### Selecting among crystals of three elements by mean nearest-neighbour distance

Target: a mean nearest-neighbour distance of 2.18 Å, within 0.04 Å. Candidates: 12 crystals of three elements. Method: PBE in SIESTA 5.4.2, one crystal per run.

Each candidate's mean atomic mass is known beforehand and appears in the table below.

\begin{tabular}{lrr}
\hline
candidate & structure & mean atomic mass (u) \\
\hline
LaScO3 & P2\_1/m & 46.37 \\
SiGeO4 & F-43m & 27.45 \\
YAl3N4 & Pm-3m & 28.23 \\
Zr2Ti3N5 & I4/mmm & 39.61 \\
Zn3FeC4 & Immm & 37.50 \\
CaMg2Bi2 & P-3m1 & 101.33 \\
Ti2Zn3Rh3 & Fmmm & 75.08 \\
CaCu2Ge2 & I4/mmm & 62.49 \\
Ga2CdTe4 & I-4 & 108.89 \\
HfHgO3 & R32 & 85.42 \\
TlCu2Te2 & I4/mmm & 117.33 \\
Zr4HfSe10 & I4/m & 88.87 \\
\hline
\end{tabular}

Among crystals of three elements, a higher mean atomic mass has mostly gone with a larger mean nearest-neighbour distance in earlier results, and this guides which candidate to try next.

First up is CaMg2Bi2, with a calculated mean nearest-neighbour distance of 3.04 Å. That is above the target, so the next candidate should have a lower mean atomic mass: Zr2Ti3N5, whose mean atomic mass is 39.61 u. It gives 2.15 Å. This is close enough to the target, and the search among the candidates ends here after two runs.